We search for the pressure that brings the lattice parameter a of CuH4C5SN3 (P2_1) to 3.405 Å within 0.010 Å, using r2SCAN+D3(BJ) in VASP. The available runs cover 0, 2, 4 and 6 GPa and no settings in between.

The search begins at 4 GPa, which gives 3.483 Å.

The current result is too high, and pressure usually shortens the lattice parameters. The search therefore tries 6 GPa next and obtains 3.411 Å. That meets the target of 3.405 Å within the tolerance, and the search stops.